Which pressure brings the volume per atom of AlP (zinc blende) to a set value?

We look for the pressure that brings the volume per atom of AlP (zinc blende) to 19.6 Å³, with a tolerance of 0.1 Å³. Each run uses PET-MAD-S 1.6 in UPET 0.3.1. Only the settings 0, 2, 4, 6 and 8 GPa are available for runs.

At 0 GPa, the first calculation yields 20.5 Å³.
The current value is too high. From physics we know that pressure lowers the volume per atom, so 4 GPa is the sensible next choice. It yields 19.6 Å³.
This lies within the tolerance, so the search stops.